# Matching the lattice parameter a of MoTeSe (single layer) to a target through the share of Se replaced by S

At which share of Se replaced by S does the lattice parameter a of MoTeSe (single layer) reach 3.368 Å, within 0.004 Å? Calculations with Stillinger-Weber in LAMMPS answer this. The possible settings are 0, 33.3, 66.7 and 100 %, and no others.

First result: 3.441 Å, at 0 %.

Since the first run was already at an end of the range and came out too high, all remaining settings lie on one side. 66.7 % is next and gives 3.393 Å.

Still short of the target after the last step, we go further to 100 %, which yields 3.370 Å.

That matches 3.368 Å within tolerance, so the search stops here, after three runs.